For Cs2GaAgCl6 (P-3m1), the minimum direct gap depends on the strain along [0001] under uniaxial stress. Using HSE06@PBE in GPAW, we search for the strain along [0001] under uniaxial stress that gives 3.948 eV, within 0.006 eV. The crystal structures were relaxed beforehand with PBE. Consider only 0, +0.8, +1.6 and +2.4 %, since runs at any other setting are not possible here.

We begin at +1.6 % and obtain 3.912 eV. The first value lies below the target. A second run at +2.4 % is needed to find the direction, and it yields 3.947 eV. The value is accepted. In total, two runs were made.